The question is which biaxial strain in the (001) plane gives GeSnO4 (P2_1/c) a minimum direct gap of 1.052 eV, allowing a deviation of 0.010 eV. I answer it with VASP, at the PBEsol level. Only the settings -1, -0.5, 0, +0.5 and +1 % are open to calculation.

The first run, at 0 %, gives 1.027 eV. Too low. To find the direction I need a second point, and at +1 % I obtain 0.931 eV. The step took the value further from the target, so I move to −1 % on the other side and obtain 1.129 eV. With the target enclosed by the runs at −1 % and 0 %, I take −0.5 % from the interval between them and obtain 1.076 eV. The target of 1.052 eV lies between the results for −0.5 % and 0 %, which are neighbouring settings, but neither result is within the tolerance. The closest is −0.5 %, with 1.076 eV. A straight line between the two results reaches the target at about −0.26 %.